## Candidates from crystals that contain tin with a required band gap

Among 12 crystals that contain tin, one with a band gap of 3.164 eV (tolerance 0.100 eV) is sought. Candidates are calculated one after the other with RPBE in Quantum ESPRESSO. These calculations start from structures that had previously been relaxed with PBE.

The mean atomic mass of each candidate is already known and is listed in the following table.

| candidate | mean atomic mass (u) |
|---|---|
| SnSiO4 (Cc) | 35.1 |
| HfSi2SnO8 (I-4m2) | 40.1 |
| Si3Ge2Sn2C3 (P3m1) | 50.3 |
| Si3SnO8 (C2/m) | 27.6 |
| Sr2RuSnO6 (I4/m) | 49.1 |
| SnO2 (P6_222) | 50.2 |
| CaLa2SnO6 (R-3) | 53.3 |
| BaTiSnPbO6 (F-43m) | 60.7 |
| Cu2MoSnSe6 (R3) | 81.6 |
| Ag5PdSn2 (Pmm2) | 110.4 |
| Cu2MoSnTe6 (R3) | 110.7 |
| SnPb4Se5 (I4/mmm) | 134.2 |

Since earlier results for crystals that contain tin show that a higher mean atomic mass mostly goes with a smaller band gap, the mean atomic mass serves as a guide in this search.

1. We start with SnO2, which gives 2.007 eV.
2. This is too low, so a crystal with a lower mean atomic mass is next: Si3SnO8, whose mean atomic mass is 27.6 u. It gives 3.179 eV.

This crystal is the one sought, and the search ends with two runs in total.